We looked for a crystal among 11 crystals of space group C2 whose formation energy is -0.53 eV/atom, with a tolerance of 0.09 eV/atom. Each candidate was calculated in turn with PBE in GPAW 26.7.0. We start from the volumes per atom of the candidates, which were calculated before:

| candidate | volume per atom (Å³) |
|---|---|
| MgHg3Ge2Se8 | 27.9 |
| HfTaSi2Ge2 | 16.3 |
| Si2SnSe6 | 28.9 |
| MgSi2SnO7 | 11.7 |
| Si2Te3S | 32.3 |
| ZrTiGe4O12 | 14.1 |
| TeSe5 | 29.4 |
| Al2Cu2Se3S | 21.4 |
| NaCrP2S7 | 25.0 |
| Si3GeO8 | 15.2 |
| Zr3SiGe2N8 | 12.8 |

To pick candidates, we used a trend from earlier results for crystals of space group C2. There, a larger volume per atom mostly comes with a higher formation energy.

For Si3GeO8, our first candidate, we get a formation energy of -2.40 eV/atom. The value is below the target, so we picked TeSe5, which has a larger volume per atom (29.4 Å³). Its result is 0.00 eV/atom. A linear estimate based on the last two results gives a volume per atom of about 26.3 Å³. Of the remaining crystals, NaCrP2S7 is closest at 25.0 Å³, and its result is -0.50 eV/atom. Since this is within the tolerance of the target, we can stop here.